We look among 13 crystals that contain silicon for a minimum direct gap of 1.161 eV, within 0.200 eV. The minimum direct gap is computed for a single candidate at a time, using HSEsol in VASP 6.6.1. Before these calculations, the structures had been relaxed with r2SCAN.

For each candidate, the table shows its known mean atomic mass.

| candidate | structure | mean atomic mass (u) |
|---|---|---|
| Zr2SiGeO8 | C2/m | 34 |
| Si3Ge | Pmma | 39 |
| TiSiC2 | P3m1 | 25 |
| SiPbAs2 | I-42d | 96 |
| Si2Ge | P3m1 | 43 |
| Si5Ge3 | Cmm2 | 45 |
| Si11Ge5 | Pm | 42 |
| Y2SiGeO7 | Cm | 36 |
| RuSi | P2_13 | 65 |
| In2SiGeO7 | Cm | 40 |
| SiGe4 | I-4m2 | 64 |
| Sr3SiO | Pm-3m | 61 |
| OsSi | P2_13 | 109 |

For crystals that contain silicon, earlier results point one way. When the mean atomic mass is higher, the minimum direct gap is mostly smaller. That helps decide which candidate to try.

The search begins with Zr2SiGeO8. The calculation gives 2.882 eV. To bring the value down, we need a higher mean atomic mass. Sr3SiO has 61 u and gives 0.209 eV. A linear estimate puts the ideal mean atomic mass at about 51 u. Among those left, Si5Ge3 is nearest with 45 u. It gives 0.881 eV. Fitting a straight line to the last two results gives a mean atomic mass of about 38 u. So Si3Ge is next, at 39 u. Its result is 1.122 eV. That is close enough to 1.161 eV. The search among the crystals ends here.